Which of 10 crystals of three elements has a band gap of 2.19 eV, within 0.10 eV, was determined by calculating the band gap of the candidates one by one with LDA in Quantum ESPRESSO 7.5. The following table gives the known mean atomic mass for each candidate.

| candidate | mean atomic mass (u) |
|---|---|
| MgNi3Si (Pm-3m) | 45.7 |
| Sc2ZnCd (Heusler) | 66.9 |
| Hf3Ge3N8 (C2) | 61.8 |
| Na2Zn3Te4 (P-43m) | 83.6 |
| GePb5C4 (R3m) | 115.7 |
| Mg2ZnO3 (P-3m1) | 27.0 |
| GaAlN2 (Pm) | 31.2 |
| MoSiGe (Cmcm) | 65.6 |
| Sc2CdS4 (Aem2) | 47.2 |
| GaSb3As4 (R3m) | 91.8 |

Candidates were selected with the help of earlier results for crystals of three elements, which show that a higher mean atomic mass mostly coincides with a smaller band gap. For Hf3Ge3N8, the first candidate, the band gap was calculated as 1.65 eV. This result is too low, so a crystal with a lower mean atomic mass was chosen next: Sc2CdS4, whose mean atomic mass is 47.2 u. It gave 2.17 eV. This crystal matches the target of 2.19 eV within the tolerance and was accordingly taken as the result of the search.